Search over biaxial strain in the (010) plane for a given minimum direct gap in Si3Ge3N8 (C2)

For Si3Ge3N8 (C2), the biaxial strain in the (010) plane that gives a minimum direct gap of 2.795 eV, within 0.020 eV, is sought here with PBE in VASP 6.6.1. The accessible settings are limited to 0, +0.75, +1.5 and +2.25 %, and no intermediate values can be run.

At 0 %, the first run gives 2.842 eV.

With the first run at the end of the available range and its result too high, all remaining candidates lie on one side. +0.75 % is tried next and gives 2.760 eV. Between the neighbouring settings 0 % and +0.75 % lies the target of 2.795 eV, but neither result is within the tolerance. The nearest result belongs to +0.75 %, at 2.760 eV. Interpolating linearly between the two gives about +0.43 % as the point where the target would be reached.